## How thickness of a film with (11-20) faces controls the band gap of GaAlAs2 (R3m)

For GaAlAs2 (R3m), the band gap depends on thickness of a film with (11-20) faces. Which value gives 1.671 eV, within 0.040 eV? PBEsol calculations in GPAW decide. Only a limited set of settings is available. It consists of 4, 8, 12.1 and 16.1 Å.

First try: 8 Å. This gives 0.989 eV. That is too low. One run does not show which way to go. So a second run follows at 4 Å. It gives 1.670 eV. That is close enough to 1.671 eV. The search stops after two runs.